## Finding a target mean nearest-neighbour distance among crystals that contain gold

Among 13 crystals that contain gold, one with a mean nearest-neighbour distance of 2.6642 Å (tolerance 0.0100 Å) is wanted. Candidates are calculated singly with r2SCAN in GPAW. The mean atomic mass is available for each candidate beforehand:

```
candidate      structure  mean atomic mass (u)
AuMo           CsCl type                   146
CaAu5              F-43m                   171
CuAu3Sn4            P2/m                   141
CuAu2Sn3           P-6m2                   136
AuPt3         Cu3Au type                   196
CdAu3              Fm-3m                   176
Ti3Au              Pm-3n                    85
AlGaAu      half-Heusler                    98
Au2BrCl             P3m1                   127
In2CuAuTe4           I-4                   125
InAg2Au             P3m1                   132
RbAu           CsCl type                   141
Li2AuSb            F-43m                    83
```

Previous results for crystals that contain gold show mean atomic mass and mean nearest-neighbour distance rising together in most cases, with a higher mean atomic mass usually paired with a larger mean nearest-neighbour distance. This guides the selection.

Starting with Ti3Au, we obtain a mean nearest-neighbour distance of 2.6202 Å. The result is below the target. We move to a higher mean atomic mass and try AlGaAu (98 u), which gives 2.6145 Å. The result for AlGaAu moved away from the target, against the rule of thumb, so the mean atomic mass is not all that counts. Since the value is too low, we choose In2CuAuTe4, whose mean atomic mass is higher at 125 u. The result is 2.6629 Å. This is the crystal the search was looking for.